Looking through crystals of space group P-4m2 for a set minimum direct gap

Which of 13 crystals of space group P-4m2 has a minimum direct gap of 0.295 eV, within 0.060 eV? The minimum direct gap is calculated with rev-vdW-DF2 in CP2K 2026.2, one candidate at a time.

The mean atomic mass of each candidate is known in advance, as the table shows:

```
candidate  mean atomic mass (u)
SnC3                       38.7
SiC3                       16.0
Zn2SeS                     60.4
Cd2TeSe                   107.8
GeC3                       27.2
Al2SbP                     51.7
ZrHfO4                     55.6
ZnCdTe2                   108.2
ZnCdSe2                    83.9
GaAlP2                     39.7
ZrTi3O8                    30.2
CdPbS2                     95.9
CdSnS2                     73.8
```

Among crystals of space group P-4m2, a higher mean atomic mass usually goes with a smaller minimum direct gap. The search uses this as a guide. Starting with ZrHfO4, we get 4.342 eV. The result is too high. The next pick is Cd2TeSe, with a higher mean atomic mass of 107.8 u. It returns 0.276 eV. The result falls within the tolerance. This is the crystal the search set out to find.